### The share of P replaced by Se at which GaIn3P4 (Amm2) attains a given maximum gap near the Fermi level

The task is to find the share of P replaced by Se that brings the maximum gap near the Fermi level of GaIn3P4 (Amm2) to 0.60 eV, within 0.03 eV, with r2SCAN calculations in VASP. Runs could be performed at 0, 6.25, 12.5 and 25 % and at no other settings.

A first calculation at 25 % gives 0.38 eV. The value from the first run, made at an extreme setting, lies below the target. With the search thus confined to one side, 12.5 % follows and gives 0.60 eV. The result meets the target of 0.60 eV within the tolerance, so the search stops here.